Calculations with r2SCAN in the unnamed code determine at which share of V replaced by Mo the density of V2C (CdI2 type) comes to 5.83 g/cm³ within 0.20 g/cm³. The available settings are limited to 0, 25, 50, 87.5 and 100 %.

We start at 87.5 % and obtain 8.69 g/cm³.

Since one run alone does not reveal the direction and the value is too high, we try 50 % next and obtain 7.55 g/cm³.

The value moves toward the target but does not reach it. We go further, to 0 %, and obtain 5.86 g/cm³.

This satisfies the tolerance, and the search concludes.